We searched for the strain along [11-20] under uniaxial stress at which GaN (wurtzite) had a density of 6.13 g/cm³, allowing a deviation of 0.01 g/cm³. All runs used LDA in SIESTA 5.4.2. We restricted ourselves to -1.2, 0, +1.2 and +2.4 %, because no calculations could be carried out at any other setting.

We began with a run at 0 %, which gave 6.21 g/cm³. At this point the value was too high. We knew that stretching a crystal usually lowers its density, so we chose +1.2 % as the next setting, on the side that this pointed to. It gave 6.17 g/cm³. A straight line through the last two runs reached the target at about +2.4 %. The nearest setting available was +2.4 %, which gave 6.13 g/cm³. This was within the tolerance, so the search stopped here.